**The ionisation energy of films with (11-20) faces and the search for a target value**

I wanted to find out which of 10 films with (11-20) faces had an ionisation energy of 5.39 eV, within 0.08 eV. The candidates were calculated one at a time with HSE06 in VASP. All crystals had first been relaxed with PBE, and these structures were then used for the calculations. Before the search, the band gap of each candidate was collected from earlier calculations:

| candidate | crystal structure | film | band gap (eV) |
|---|---|---|---|
| Al4GaP5(11-20) | R3m | 3.9 Å | 2.960 |
| CdHgS2(11-20) | R3m | 4.2 Å | 2.525 |
| CaMg2Bi2(11-20) | P-3m1 | 9.6 Å | 1.060 |
| CaMg2BiAs(11-20) | – | 10 Å, As at the surface | 1.132 |
| AlGaSbAs(11-20) | P3m1 | 6.3 Å | 1.182 |
| In2BiSb(11-20) | R3m | 7.2 Å | 0.660 |
| YAl3N4(11-20) | P3m1 | 6.5 Å | 3.184 |
| Ga3SbAs2(11-20) | P3m1 | 8.4 Å | 1.489 |
| Cd2AsCl(11-20) | P3m1 | 4.5 Å | 2.503 |
| AlN(11-20) | wurtzite | 6.3 Å | 3.963 |

Since earlier results for films with (11-20) faces mostly paired a larger band gap with a higher ionisation energy, this was used to decide which candidate to try.

The search began with CaMg2Bi2(11-20). Its ionisation energy came out as 4.37 eV. This was too low, so a crystal with a larger band gap was chosen next: CdHgS2(11-20), whose band gap was 2.525 eV. It gave 6.38 eV. The last two results, joined by a straight line, pointed to a band gap of about 1.803 eV. The next candidate was therefore Ga3SbAs2(11-20), with 1.489 eV, and it gave 5.21 eV. Because the result was too low, the search turned to a larger band gap. Cd2AsCl(11-20), with a band gap of 2.503 eV, gave 5.92 eV. After four runs, the search ended without a match. Based on the results so far and the rule that guided the search, the wanted crystal should have had a band gap between 1.489 eV and 2.503 eV, but none of the untried candidates fell in that range. The closest result was that of Ga3SbAs2(11-20), at 5.21 eV.